The density of Y2TeSe2 (I-4m2) is to reach 5.2 g/cm³ within 0.1 g/cm³. The pressure needed is found by calculations with PBEsol in VASP 6.6.1. Of all settings, only 0, 2, 4 and 6 GPa can be used for runs.

Starting at 0 GPa, the result is 4.7 g/cm³. 2 GPa comes next, because the value is too low and pressure raises the density. It yields 4.8 g/cm³. Moving further the same way, to 6 GPa, gives 5.2 g/cm³. That matches 5.2 g/cm³ within tolerance, and the search stops here, after three runs.